Among 12 crystals of space group P-3m1, a crystal with an effective electron mass of 0.602 mₑ, within 0.030 mₑ, was sought by calculating the effective electron mass of one candidate after another with HSE06 in VASP.

Earlier calculations give the minimum direct gap for each candidate, as shown below.

| candidate | minimum direct gap (eV) |
|---|---|
| MgPb2SeS2 | 1.3 |
| Ba3Zr2TiO9 | 4.3 |
| CaAg2S2 | 1.9 |
| MgZn2P2 | 2.1 |
| Hf2CN4 | 3.8 |
| Sr2CaTe3 | 3.3 |
| Ba3Zr2PbO9 | 4.8 |
| CdPb2SeS2 | 1.3 |
| HgPb2SeS2 | 1.1 |
| La2O3 | 5.4 |
| Ba3Zr2HfO9 | 5.1 |
| Sr2CaSe3 | 3.8 |

Among crystals of space group P-3m1, a larger minimum direct gap has in earlier results mostly gone with a larger effective electron mass, which served as a guide in choosing the next candidate.

1. A calculation for MgZn2P2, the first candidate, yields 0.216 mₑ.
2. This is too low, so a crystal with a larger minimum direct gap is taken next: Ba3Zr2TiO9, with a minimum direct gap of 4.3 eV. It gives 0.604 mₑ.

Its result meets the target of 0.602 mₑ within the tolerance, which identifies it as the crystal sought.